For Ir (fcc), the thickness of a film with (110) faces is varied until the mean nearest-neighbour distance reaches 2.5697 Å within 0.0008 Å. All runs use PBE in SIESTA. Runs are available only at the following settings: 4.1, 5.5, 6.8 and 8.2 Å.

The first run, at 5.5 Å, gives 2.5713 Å. Too high, but a single run cannot show which way to move. The second run, at 6.8 Å, yields 2.6105 Å. The result moved away from the target, so the search turns to 4.1 Å, on the other side. It gives 2.5694 Å. The result matches the target 2.5697 Å within the tolerance, so no further runs are needed.